For TaNb3P4 (Pmm2), I'm looking for the biaxial strain in the (010) plane that gives a volume per atom of 15.97 Å³ ± 0.03 Å³, using PBEsol in VASP 6.6.1. The settings we could run are -1.2, 0, +1.2 and +2.4 %. Nothing in between was computed.

First run at 0 %: 15.51 Å³. Stretching a crystal usually gives it more volume. Given that the value is too low, +1.2 % is the sensible next setting, and it gives 15.73 Å³. A straight line through the last two runs reaches the target at about +2.5 %. The nearest available setting is +2.4 %, which gives 15.95 Å³. That meets the target of 15.97 Å³ within the tolerance. The search is finished.